Which of 11 crystals of space group P3m1 has a volume per atom of 15.4 Å³ within 0.5 Å³? Candidates are calculated one after the other with PET-MAD-S 1.6 in UPET.

The following table lists the candidates with their mean atomic masses, which are known beforehand.

<table>
<tr><th>candidate</th><th>mean atomic mass (u)</th></tr>
<tr><td>Si3Ge2Sn</td><td>58.04</td></tr>
<tr><td>SiGe5Sn2</td><td>78.58</td></tr>
<tr><td>MgHgSe2</td><td>95.71</td></tr>
<tr><td>Al2AsN</td><td>35.72</td></tr>
<tr><td>K3NaAu8</td><td>143.00</td></tr>
<tr><td>Hf5Ge3PbC3</td><td>112.80</td></tr>
<tr><td>TaNbAs2</td><td>105.92</td></tr>
<tr><td>Si3Sn4Pb9</td><td>151.49</td></tr>
<tr><td>HgGeN2</td><td>75.31</td></tr>
<tr><td>Ga2AsP</td><td>61.34</td></tr>
<tr><td>Ga2PN</td><td>46.11</td></tr>
</table>

Earlier results for crystals of space group P3m1 show that those with a higher mean atomic mass mostly have a larger volume per atom. This guides the choice of candidates. The first candidate is Si3Ge2Sn. Its volume per atom comes out as 23.2 Å³. Above target. Next is Al2AsN, with a lower mean atomic mass (35.72 u). Result: 15.9 Å³. The target is reached with Al2AsN (15.9 Å³), after two runs.